Searching among elemental crystals for a chosen maximum zone-centre phonon frequency without LO shift

Which of 12 elemental crystals has a maximum zone-centre phonon frequency without LO shift of 264.84 cm⁻¹, within 10.00 cm⁻¹? The maximum zone-centre phonon frequency without LO shift is calculated with optB88-vdW in SIESTA 5.4.2, one candidate at a time. The following table gives the mean nearest-neighbour distance for every candidate, taken from earlier calculations.

```
candidate      mean nearest-neighbour distance (Å)
Ir (hcp)                                     2.747
Al (hcp)                                     2.849
Li (hcp)                                     3.023
Te (P3_221)                                  2.959
Fe (hcp)                                     2.400
Ag (hcp)                                     2.930
Sn (P6_3/mmc)                                2.889
Cu (hcp)                                     2.544
Si (P6_3/mmc)                                2.385
Tl (hcp)                                     3.479
Au (hcp)                                     2.937
Mg (hcp)                                     3.173
```

Earlier results for elemental crystals show that those with a larger mean nearest-neighbour distance mostly have a lower maximum zone-centre phonon frequency without LO shift, and this guides the choice among the candidates. The first candidate is Ag, whose maximum zone-centre phonon frequency without LO shift comes out as 181.49 cm⁻¹. With the value below the target, Al is chosen for its smaller mean nearest-neighbour distance of 2.849 Å. Its result is 269.28 cm⁻¹. That matches the target of 264.84 cm⁻¹, so this crystal is the one being looked for.